The target is a Young's modulus of 63.12 GPa ± 2.00 GPa. Among 13 crystals that contain lead, candidates are calculated one by one using PET-OMat-S+D3(BJ) (UPET 0.3.1).

Previously calculated formation energies for all candidates are as follows.

| candidate | structure | formation energy (eV/atom) |
|---|---|---|
| Cs4SnPb3Br12 | Im-3m | -1.5282 |
| MgPbBr2Cl2 | Cm | -1.5937 |
| Mg3PbSe4 | P-43m | -0.9444 |
| Mg2PbIBr5 | Pm | -1.4756 |
| PbBi6Se10 | R-3m | -0.4153 |
| CsRbPb2Cl6 | Pmn2_1 | -1.7891 |
| Mg5PbTe2Se4 | Cm | -0.9102 |
| Ga2CdPbAs4 | I-42m | -0.0651 |
| MgPbP2 | I-42d | -0.0558 |
| Cs2SnPbBr6 | P4/m | -1.5302 |
| SnPbI6 | R3 | -0.7627 |
| Mg4Pb2I11Br | Pm | -1.2380 |
| MgPbN2 | R-3m | 0.0566 |

Previous results for crystals that contain lead establish a tendency for the Young's modulus to be higher where the formation energy is higher. The search makes use of this.

For Cs4SnPb3Br12, the first candidate, the calculated Young's modulus is 22.40 GPa. The last value lies below the target. Moving to a higher formation energy, Mg5PbTe2Se4 (-0.9102 eV/atom) is calculated, and 27.56 GPa is obtained. The result is too low. Next is a crystal with a higher formation energy: SnPbI6, with -0.7627 eV/atom. It gives 15.37 GPa. The rule of thumb fails for SnPbI6, showing that formation energy is an incomplete guide. Further candidates are evaluated. Since the result is below the target, the next candidate was Ga2CdPbAs4, with a higher formation energy of -0.0651 eV/atom. This gave 63.70 GPa. This crystal is therefore identified as the one sought, and no further candidates are examined.